**Target bulk modulus within a set of crystals that contain indium**

This report tracks a search among 10 crystals that contain indium for a bulk modulus of 103.4 GPa within 5.0 GPa, using PBEsol in VASP, one candidate per run.

Earlier calculations give the following formation energy for the candidates:

<table>
<tr><th>candidate</th><th>structure</th><th>formation energy (eV/atom)</th></tr>
<tr><td>Al2InP3</td><td>Imm2</td><td>−0.45</td></tr>
<tr><td>YScInN3</td><td>Pmmm</td><td>−1.23</td></tr>
<tr><td>Sc2InN3</td><td>Immm</td><td>−1.30</td></tr>
<tr><td>Ga3InAs2N2</td><td>P3m1</td><td>−0.01</td></tr>
<tr><td>Ga3In2Sb5</td><td>Imm2</td><td>−0.09</td></tr>
<tr><td>LiGaInPt</td><td>F-43m</td><td>−0.55</td></tr>
<tr><td>Al2GaInSb4</td><td>R3m</td><td>−0.09</td></tr>
<tr><td>AlInAsP</td><td>Pmm2</td><td>−0.34</td></tr>
<tr><td>YInPd2</td><td>Heusler</td><td>−0.83</td></tr>
<tr><td>AlIn2F9</td><td>P-3m1</td><td>−2.84</td></tr>
</table>

For crystals that contain indium, earlier results link a higher formation energy mostly to a lower bulk modulus. The next candidate is chosen accordingly.

We start with AlInAsP. Its bulk modulus comes out as 69.8 GPa.

Too low. We move to a lower formation energy and take YScInN3 (−1.23 eV/atom), which gives 183.1 GPa.

The last two results, joined by a straight line, point to a formation energy near −0.60 eV/atom. Among those left, LiGaInPt at −0.55 eV/atom is closest, and it gives 105.9 GPa.

With the target, 103.4 GPa, met, this is the crystal sought. The search ends after three runs.